We want to find the share of Te replaced by Se at which ZnTe (zinc blende) attains a density of 5.344 g/cm³, to within 0.020 g/cm³. This is done with a series of calculations using PBEsol in VASP. For this question we are restricted to runs at 0, 25, 50, 75 and 100 %.

At 25 %, the initial run gives a value of 5.661 g/cm³. This is too high, and a single run does not tell us which way to move, so a second run is made at 0 %. It gives 5.736 g/cm³. Turning back to the other side follows from the last step having gone the wrong way. At 50 % the result is 5.576 g/cm³.

The direction was correct but the step not large enough, so we continue to 75 %, which gives 5.469 g/cm³. That step was in the right direction but too small, and a run further along at 100 % yields 5.348 g/cm³. With this result inside the tolerance, the search stops, having taken five runs in total.